Which of 16 crystals of space group R3m has a minimum optical phonon frequency of 203.7 cm⁻¹, within 4.0 cm⁻¹? The minimum optical phonon frequency is calculated for one candidate at a time, with PBE in Quantum ESPRESSO 7.5.

The candidates and their known values of the mean atomic mass are given below.

| candidate | mean atomic mass (u) |
|---|---|
| NbSiC2 | 36 |
| AlB3N4 | 14 |
| RbIO3 | 52 |
| Si3Ge | 39 |
| RbBrO3 | 43 |
| RbClO3 | 34 |
| GaAlP2 | 40 |
| KNbO3 | 36 |
| ZrSiC2 | 36 |
| GaAlN2 | 31 |
| MgHgSe2 | 96 |
| MoSiC2 | 37 |
| ScInN2 | 47 |
| GeSnN2 | 55 |
| Al2PN | 25 |
| Y2ScAlN4 | 38 |

Within crystals of space group R3m, those with a higher mean atomic mass have mostly shown a lower minimum optical phonon frequency in earlier results, and this guides the search.

1. For GaAlN2, the first candidate, the calculated minimum optical phonon frequency is 177.1 cm⁻¹.
2. The result lies below the target. The next candidate therefore has a lower mean atomic mass: Al2PN, at 25 u, which gives 151.5 cm⁻¹.
3. For Al2PN, the result moved away from the target. This shows that the mean atomic mass is not the whole story. The search goes on from here. Since the value is too low, we turn to AlB3N4, with a lower mean atomic mass of 14 u. The result is 202.4 cm⁻¹.

This crystal meets the target within the tolerance, which ends the search after three runs.